Which of 15 crystals that contain magnesium has a bulk modulus of 68.0 GPa, within 5.0 GPa? To answer this, we calculated the bulk modulus of the candidates one at a time, with MACE-MPA-0 in MACE. The mean nearest-neighbour distance of each candidate is known from earlier calculations and is listed in the table below.

```
candidate	mean nearest-neighbour distance (Å)
Mg3Zn2Se5 (Immm)	2.6990
Mg3ZnO4 (P3m1)	1.9893
Sr2MgMoO6 (Fm-3m)	2.1307
Mg2SiSnP4 (C2)	2.3809
Mg3Ag (Immm)	2.8588
MgZnAl4Te8 (F-43m)	2.7592
Li4Mg4AsP3 (P-43m)	2.6071
Mg3HgO4 (Cm)	2.0172
MgZnSi2O6 (Cm)	1.7743
MgCr4CdSe8 (F-43m)	2.5663
Mg3ZnSi2O8 (R-3m)	1.8005
Mg2SiO4 (spinel)	1.8012
MgPb2Se2S (Immm)	2.8351
MgZr2P3Cl (P4/mmm)	2.5888
CaMgSnPBr3 (Pmmm)	2.8746
```

Since earlier work on crystals that contain magnesium found that a larger mean nearest-neighbour distance usually accompanies a lower bulk modulus, the candidates were chosen with this in mind. A first calculation, for MgPb2Se2S, yielded a bulk modulus of 47.6 GPa. That was lower than wanted, so the search continued with Li4Mg4AsP3, which has a smaller mean nearest-neighbour distance at 2.6071 Å. Its result was 58.9 GPa. A linear estimate from the latest two points places the target at a mean nearest-neighbour distance of about 2.4235 Å, and Mg2SiSnP4, whose mean nearest-neighbour distance of 2.3809 Å is closest among those left, gave 77.1 GPa. From a linear estimate based on the last two results we expected the target near a mean nearest-neighbour distance of 2.4940 Å, so we took MgCr4CdSe8, the closest remaining candidate at 2.5663 Å, and obtained 64.6 GPa. That matches the target of 68.0 GPa, and the search was complete.